### Crystals of space group Cm: screening by Debye temperature

The aim is to find, among 17 crystals of space group Cm, one with a Debye temperature of 304 K (tolerance 20 K). Candidates are calculated one by one using PET-OMat-S in UPET. The candidates and their previously known mean atomic mass are listed here.

```
candidate	mean atomic mass (u)
In6SbAs5	98.77
BaSrCd4Si4	78.69
W2PN3	73.45
CsGeBr2Cl	80.16
ScAl2GaInN5	35.35
Cd5HgTe5S	119.39
GaIn3Sb4	112.65
Si6GeSnC4	33.99
Al3Ga3Sb2As4	69.44
CoIr2Ru	136.11
Ta3NbAsP3	100.45
Ta3Nb3C2N4	75.13
Al2Ga4As3P3	54.21
Mg3Cd3Te5Se	93.93
Al2Co4Si3Ge	44.66
FeCo2NiB2	42.34
NiPt3Si4	94.53
```

The choice was guided by earlier results for crystals of space group Cm: where the mean atomic mass is higher, the Debye temperature is mostly lower.

First candidate: Al2Ga4As3P3, 383 K. As the result exceeds the target, the next candidate has a higher mean atomic mass. Al3Ga3Sb2As4 (69.44 u) yields 313 K. The result lies within the tolerance, which makes this the crystal being looked for.